This section determines the biaxial strain in the (0001) plane at which Li2ZrN2 (P-3m1) has a phonon-limited electron mobility at 300 K of 32 cm²/(V s), to within 2 cm²/(V s), using PBEsol calculations in Quantum ESPRESSO 7.5. The mobility also draws on other calculations: HSE06 bands from VASP, and GGA electron–phonon couplings from Quantum ESPRESSO. I could run the calculations only at the following settings: -1.6, -0.8, 0, +0.8 and +1.6 %.

The starting point was 0 %, where the value came out as 39 cm²/(V s). Too high a value and no indication of direction led to a second run, at +1.6 %, which yielded 25 cm²/(V s). A linear estimate from the last two results puts the target near +0.80 %. I used the closest available setting, +0.8 %, which gave 32 cm²/(V s). Since this value lies within the tolerance, no further runs were needed, and the search took three runs in total.